Among 8 crystals that contain copper we look for a crystal whose bulk modulus is 80.7 GPa to within 4.0 GPa. Each candidate is calculated separately with PBEsol, using the unnamed plane-wave code. Earlier calculations give the following values of volume per atom for the candidates.

```
candidate  structure  volume per atom (Å³)
PdCu3N         Pm-3m                  11.2
Cu3Si       P6_3/mmc                  11.6
Cu3Sn          Fm-3m                  13.9
YCu        CsCl type                  20.1
TaCuN2          R-3m                  12.2
ScCu2         I4/mmm                  14.5
ScCu       CsCl type                  16.5
Al2Cu         I4/mcm                  14.4
```

For crystals that contain copper, earlier results suggest that a larger volume per atom usually comes with a lower bulk modulus, so the choice follows that trend. For ScCu, chosen first, the result is 98.5 GPa. The result is above the target. The next candidate should have a larger volume per atom, and YCu (volume per atom 20.1 Å³) gives 78.3 GPa. The search ends here after two runs: this crystal meets the target.